# Finding the biaxial strain in the (001) plane that gives TaW3C2N2 (Pmm2) a chosen density

At what biaxial strain in the (001) plane does the density of TaW3C2N2 (Pmm2) reach 15.919 g/cm³, to within 0.030 g/cm³? We answer this with MACE-MPA-0 calculations in MACE. Since calculations could be done at -1, 0, +1 and +2 % only, the question must be answered among these values.

We begin at 0 % and obtain 15.708 g/cm³. At present the result is too low. We know that stretching a crystal usually lowers its density, and this points towards -1 %. That setting gives 15.912 g/cm³. Since this is within the tolerance of the target value, the search is complete after two runs.